### Screening crystals that contain aluminium by maximum zone-centre phonon frequency without LO shift

The question is which of 14 crystals that contain aluminium has a maximum zone-centre phonon frequency without LO shift of 439.8 cm⁻¹, within 20.0 cm⁻¹. We calculate the maximum zone-centre phonon frequency without LO shift one candidate at a time with LDA in VASP. The mean nearest-neighbour distance for each candidate is already known from earlier calculations:

```
candidate      structure  mean nearest-neighbour distance (Å)
Al2PdRu           P4/mmm                                2.560
ZrTaAl2           P4/mmm                                2.853
AlCuAu      half-Heusler                                2.495
YScAlN3             P3m1                                2.194
Sc2AlGaO6          P-6m2                                1.922
TaAlSn2O6         P4/mmm                                2.044
AlP          zinc blende                                2.357
LaAl2BiO6            R32                                1.993
TiAl4Cu           I4/mmm                                2.599
AlB2              P6/mmm                                1.934
Lu2AlGaO6           C2/m                                1.954
AlGaPN              P3m1                                2.046
Al3W2             I4/mmm                                2.622
AlGaIn2Sb4         P-4m2                                2.688
```

Earlier work on crystals that contain aluminium gives a useful rule of thumb: larger mean nearest-neighbour distance, mostly lower maximum zone-centre phonon frequency without LO shift. That is what steers the next pick.

1. The first candidate is Al3W2, and its maximum zone-centre phonon frequency without LO shift comes out at 365.2 cm⁻¹.
2. That is too low, so we move to a crystal with a smaller mean nearest-neighbour distance: AlCuAu, at 2.495 Å. It gives 253.2 cm⁻¹.
3. The result for AlCuAu moved away from the target, against the rule of thumb, so mean nearest-neighbour distance is clearly not the whole story. We carry on. Since the value is too low, we try YScAlN3, which has a smaller mean nearest-neighbour distance of 2.194 Å. Result: 671.8 cm⁻¹.
4. From the last two runs, a linear estimate suggests a mean nearest-neighbour distance near 2.361 Å. AlP is closest among the rest at 2.357 Å, and it comes out at 439.5 cm⁻¹.

So this is the one, and the search ends here.